Calculations with PET-MAD-S 1.6 in UPET were used to find the thickness of a film with (010) faces at which the mean nearest-neighbour distance of ZnBe2CdTe3Se (Cm) came to 2.396 Å, to within 0.002 Å. Runs were available for 4.1, 6.2, 8.2 and 10.3 Å, and only for these.

A first run was made at 4.1 Å. It gave 2.348 Å. The value from the first run was too low. That run had used an extreme setting, so all remaining settings lay on one side of it, and 6.2 Å came next, giving 2.383 Å. The step had been in the right direction but too short. The next run, at 8.2 Å, went further and gave 2.386 Å. A further step in the same direction, to 10.3 Å, gave 2.397 Å. That met the target: at 10.3 Å, the result was 2.397 Å, after four runs in all.

The table below lists each run described above, in chronological order.

| thickness (Å) | mean nearest-neighbour distance (Å) |
|---|---|
| 4.1 | 2.348 |
| 6.2 | 2.383 |
| 8.2 | 2.386 |
| 10.3 | 2.397 |